Which of 11 crystals of space group R-3m has a volume per atom of 8.776 Å³, within 0.800 Å³? The volume per atom is calculated with PET-OMAD-S in UPET 0.3.1, one candidate at a time. Each candidate's mean atomic mass is known beforehand:

| candidate | mean atomic mass (u) |
|---|---|
| MgB12C2 | 12 |
| CdPbTe2 | 144 |
| Mo3Sb2 | 106 |
| Ta2C | 125 |
| W3Mo | 162 |
| KYSe2 | 71 |
| AlGa | 48 |
| Zr2NbB6 | 38 |
| AlInBi2 | 140 |
| BaPb3Se2S2 | 123 |
| YSi2 | 48 |

Earlier results for crystals of space group R-3m show that those with a higher mean atomic mass mostly have a larger volume per atom. This guides the choice of the next candidate. The search begins with Mo3Sb2, whose volume per atom is 19.026 Å³. Too high, so a lower mean atomic mass is wanted next. Zr2NbB6, with 38 u, gives 9.701 Å³. Since the value lies above the target, we take MgB12C2, whose mean atomic mass is lower at 12 u. Its result is 7.703 Å³. No crystal was found. Over three runs, the results narrowed the expected mean atomic mass to the range from 12 u to 38 u, and the rule used for the search points to the same range. None of the remaining candidates has a mean atomic mass there. Zr2NbB6 came closest, with 9.701 Å³.